Question: at which strain along [010] under uniaxial stress does the density of Si7GeSn4 (Cm) reach 4.360 g/cm³, within 0.004 g/cm³? Calculations with LDA in CP2K are used to answer it. The available settings are restricted to -2, -1, 0, +1 and +2 %.

At 0 %, the first calculation yields 4.326 g/cm³. -1 % is chosen next because the value so far is too low and stretching a crystal usually lowers its density. It gives 4.347 g/cm³. By a linear estimate through the last two points, the target lies at about -1.6 %. The next run uses -2 % and yields 4.369 g/cm³. Between -2 % and -1 % there is no further setting, and the target of 4.360 g/cm³ lies between their two results. Neither result is within the tolerance. The best available result is 4.369 g/cm³ for -2 %. A straight line through both results crosses 4.360 g/cm³ at about -1.6 %.

The following table records each run in the sequence in which it was performed.

```
strain (%)  density (g/cm³)
0                     4.326
-1                    4.347
-2                    4.369
```